The aim is to find the pressure at which the maximum zone-centre phonon frequency without LO shift of Ga3AlAs4 (Amm2) reaches 355 cm⁻¹, within 4 cm⁻¹. Calculations with GFN1-xTB in tblite 0.8.0 answer this. The set of possible settings was limited to 0, 2, 4, 6 and 8 GPa.

The starting point is 0 GPa. It gives 317 cm⁻¹. Since the first setting lies at one end of the range, a result that is too low leaves only one side open. The search moves to 2 GPa. This run gives 335 cm⁻¹. A linear estimate from the last two points puts the target near 4.2 GPa. We run at 4 GPa, the closest setting available. The result is 353 cm⁻¹. The result falls within the tolerance. In total, the search took three runs.